Among 16 crystals of space group P3m1, we want the one that reaches a bulk modulus of 191.95 GPa, within 10.00 GPa. We compute the bulk modulus with MACE-MPA-0 in MACE 0.3.16, one crystal after another. Here is the mean nearest-neighbour distance for each candidate, taken from earlier calculations.

```
candidate   mean nearest-neighbour distance (Å)
NbMo7N8                                   2.174
GaIn2P3                                   2.488
MgZn2S3                                   2.380
TaNb4CN4                                  2.228
TiCrAlC                                   2.189
Si5PbC6                                   1.932
NbAlMo                                    2.732
GaIn2Sb3                                  2.776
AlIn2P3                                   2.478
Zn3Te2Se                                  2.586
TiCrC                                     2.023
GaIn2As3                                  2.587
NiPtRuSi6                                 2.395
CaZn5CdNi5                                2.549
TaCo2Cu                                   2.515
BaAlCdSi2                                 2.749
```

We lean on a trend from earlier results. In crystals of space group P3m1, the ones with a larger mean nearest-neighbour distance mostly show a lower bulk modulus, and that tells us where to look. First up is GaIn2Sb3. It comes out at 43.16 GPa. That is too low, so we pick a crystal with a smaller mean nearest-neighbour distance: MgZn2S3, at 2.380 Å, which gives 64.84 GPa. Since we're below the target, we try TiCrC, with its smaller mean nearest-neighbour distance of 2.023 Å. It gives 193.34 GPa. So this is the crystal we are looking for, and we stop after three runs.